# Finding the strain along [1-100] under uniaxial stress that gives MgZn4Se2S3 (R3m) a wanted mean nearest-neighbour distance

Here we search for the strain along [1-100] under uniaxial stress that gives MgZn4Se2S3 (R3m) a mean nearest-neighbour distance of 2.4061 Å, within 0.0004 Å, using PBE in VASP. Only the settings -1.2, 0, +1.2 and +2.4 % are available for runs.

A first run at 0 % gives 2.4050 Å. So far the result is too low. We know that stretching a crystal usually moves its atoms apart, so we move to +1.2 % and get 2.4070 Å. Here the search ends without a match. The results for 0 % and +1.2 % bracket 2.4061 Å, but neither is close enough. The best available is +1.2 %, giving 2.4070 Å. Straight-line interpolation puts the target at about +0.7 %.